Screening crystals that contain indium for a target effective electron mass

This memo reports a search among 11 crystals that contain indium for one with an effective electron mass of 0.200 mₑ, to within 0.010 mₑ. Candidates are calculated one after another with PBE using VASP 6.6.1. The table below lists the band gap of each candidate, taken from earlier calculations.

| candidate | band gap (eV) |
|---|---|
| LiInTl2Cl6 (P-3m1) | 3.564 |
| Al6GaInB4As12 (P1) | 0.462 |
| Sc2AlIn3N6 (P2/m) | 0.768 |
| Sr2YInTe5 (Cmc2_1) | 0.850 |
| Al4GaInAs4P2 (Pmm2) | 1.343 |
| In2Si2O7 (Fd-3m) | 1.796 |
| ScIn5N6 (Cm) | 0.380 |
| Y3Al3In2N8 (Pm) | 0.943 |
| Y2Sc3In3N8 (Pmm2) | 1.046 |
| Ca2InAgO4 (P4/mmm) | 1.291 |
| InTl2SbS4 (P-42m) | 0.986 |

For crystals that contain indium, earlier results link a larger band gap to a larger effective electron mass in most cases. The choice of candidates follows that trend.

Run 1: ScIn5N6, with 0.072 mₑ. The value is below target. A larger band gap should help, so Sr2YInTe5 (band gap 0.850 eV) was run next and gives 0.199 mₑ. Target of 0.200 mₑ met. This crystal is the one the search was after.